## Finding the share of Ge replaced by Si that gives Ge3SnO8 (C2/m) a target band gap

This section searches for the share of Ge replaced by Si at which Ge3SnO8 (C2/m) has a band gap of 2.04 eV, within 0.10 eV. The runs use r2SCAN in VASP 6.6.1. The data set covers 0, 33.3, 66.7 and 100 % and no intermediate settings.

Starting at 100 % gives a value of 4.29 eV. A first run at the edge of the range gave a value that was too high. Because settings remain on one side only, 33.3 % is tried next. It gives 2.63 eV.

By a linear estimate from the last two runs, the target lies at about 10 %. Running at 0 %, the nearest available setting, gives 2.04 eV. With the target of 2.04 eV met within the tolerance, the search ends.